This part looks for a crystal among 11 crystals that contain silicon whose density is 2.2 g/cm³, with a tolerance of 0.2 g/cm³. Candidates are calculated one after the other with r2SCAN, using GPAW.

Each candidate's mean atomic mass is known in advance and appears in the table below.

```
candidate,mean atomic mass (u)
Si2Sn (antifluorite),58
ZrHfTi2Si6Ge2 (C2),57
HfTi2SiO8 (Immm),36
SiGe (P2_1),50
SiO2 (Ama2),20
Pt2SiSn (Pmn2_1),134
SiPb3 (P-4m2),162
Si4Ge11Sn (Pm),64
Si2SnC (Pmm2),47
ScAuSi (P-6m2),90
SiGe2Sn (I-42d),73
```

The choice of candidates was guided by a trend seen in earlier results for crystals that contain silicon: those with a higher mean atomic mass mostly have a higher density.

Starting with Si2SnC, the density comes out as 4.5 g/cm³.

The result lies above the target, so SiO2 is tried next, as its mean atomic mass is lower (20 u). It gives 2.2 g/cm³.

With this value inside the tolerance, this crystal is the one that was looked for.